Among 14 crystals that contain carbon, one with a density of 3.1 g/cm³, within 0.3 g/cm³, is sought. The density is calculated for one candidate after another with r2SCAN in the unnamed plane-wave code.

Each candidate is listed below with its mean atomic mass, known in advance.

| candidate | structure | mean atomic mass (u) |
|---|---|---|
| CO2 | P6_222 | 15 |
| Hf2TaNbC4 | C2/m | 85 |
| Zr2Si3Ge3C2 | R3m | 51 |
| ZrNbC | R3m | 65 |
| Hf2InC | R3m | 121 |
| Nb4C3 | R-3m | 58 |
| TiNbCN | P4mm | 42 |
| SnGeSiC | R3m | 58 |
| TaNbC2 | P4/mmm | 74 |
| Ge9Sn4C3 | P3m1 | 73 |
| Zr2C | CdI2 type | 65 |
| NbVC2 | R-3m | 42 |
| HfMoSi2C4 | P3m1 | 47 |
| ZrHfCO | P4/mmm | 74 |

Earlier results for crystals that contain carbon indicate that a higher mean atomic mass mostly comes with a higher density, and the candidates are chosen with this in mind.

1. The first candidate is Hf2InC, for which a density of 11.4 g/cm³ is obtained.
2. Too high a value is obtained, so the search moves to a lower mean atomic mass. For HfMoSi2C4, with 47 u, the result is 6.4 g/cm³.
3. As the value is too high, CO2 is calculated next, its mean atomic mass being lower at 15 u. The result is 3.0 g/cm³.

The target is met by this crystal, so no further candidates are examined.